Among 9 crystals that contain tantalum, one with an elastic constant C11 of 601.9 GPa to within 20.0 GPa is sought. Candidates are calculated one after another, using PW91 in SIESTA. The candidates and their volume per atom, known from earlier calculations, are as follows.

```
candidate    structure  volume per atom (Å³)
TaRu3       Cu3Au type                  14.9
TaInO2           P-6m2                  14.4
TaNbC2          P4/mmm                  11.3
Ta2Cu           P4/mmm                  18.0
TaCo3       Cu3Au type                  12.0
TaVC2           P4/mmm                  10.3
TaIr3       Cu3Au type                  15.1
TaAg3       Cu3Au type                  18.0
TaGe       zinc blende                  25.0
```

Earlier results show that for crystals that contain tantalum the elastic constant C11 is mostly lower when the volume per atom is larger. The choice of candidates follows this trend.

TaGe is calculated first. Its elastic constant C11 is 102.3 GPa. The result is too low. The next candidate therefore has a smaller volume per atom: TaCo3, at 12.0 Å³, which gives 374.3 GPa. Since the value falls short of the target, the search moves to a smaller volume per atom and takes TaVC2 (10.3 Å³). Its result is 602.8 GPa. The value is within the tolerance of the target, so this is the crystal that was looked for, and three runs were needed.